## Searching among crystals of space group P4/nmm that contain fluorine for a target effective electron mass

The task is to find, among 10 crystals of space group P4/nmm that contain fluorine, a crystal with an effective electron mass of 0.467 mₑ, within 0.009 mₑ. Candidates are calculated one after another with GLLB-SC in GPAW. The crystal structures had been relaxed with PBEsol before these calculations. Earlier calculations give the minimum direct gap for each candidate, as shown below.

| candidate | minimum direct gap (eV) |
|---|---|
| BaIF | 6.48 |
| SrCdF4 | 7.39 |
| BaBrF | 8.31 |
| BaCuSF | 3.14 |
| SrIF | 7.23 |
| SrCdSbF | 1.14 |
| BaClF | 9.39 |
| PbIF | 3.53 |
| SrClF | 9.97 |
| SrMgF4 | 11.49 |

Since earlier results for crystals of space group P4/nmm that contain fluorine show that a larger minimum direct gap mostly comes with a larger effective electron mass, the candidates are chosen with this in mind.

The calculation for SrCdF4, the first candidate, yields 0.751 mₑ. This is too high, so a crystal with a smaller minimum direct gap is chosen next: SrCdSbF, with a minimum direct gap of 1.14 eV. It gives 0.205 mₑ. A linear estimate from the last two results suggests a minimum direct gap of about 4.14 eV. The closest remaining candidate is PbIF, at 3.53 eV, which yields 0.394 mₑ. This is too low, so a crystal with a larger minimum direct gap is chosen next: BaIF, with a minimum direct gap of 6.48 eV. It gives 0.452 mₑ. From the last two results, a linear estimate places the target near a minimum direct gap of 7.24 eV. SrIF, with 7.23 eV, is the nearest candidate left and gives 0.468 mₑ. After five runs, SrIF is found to have 0.468 mₑ, which meets the target of 0.467 mₑ.